Our goal is a density of 4.913 g/cm³ for Zn2SeS (P3m1), within 0.005 g/cm³, and the setting we can change is the biaxial strain in the (0001) plane. We find it by running PBEsol calculations in Quantum ESPRESSO. Only the following settings are open to us for calculations: -1.5, -1, -0.5 and 0 %. Any answer must come from one of these.

We begin at 0 %. This first run gives 4.847 g/cm³. The value so far is too low. We know that stretching a crystal usually lowers its density, so the next setting should lie on the side this points to. We try -0.5 %, which gives 4.881 g/cm³.

A linear estimate from the last two runs puts the target at about -0.97 %. The nearest setting we can use is -1 %, which gives 4.915 g/cm³. That result lies within the tolerance, and we can stop here. The search took three runs.

For reference, here are all the runs from this example, listed in the order they were made.

```
strain (%)	density (g/cm³)
0	4.847
-0.5	4.881
-1	4.915
```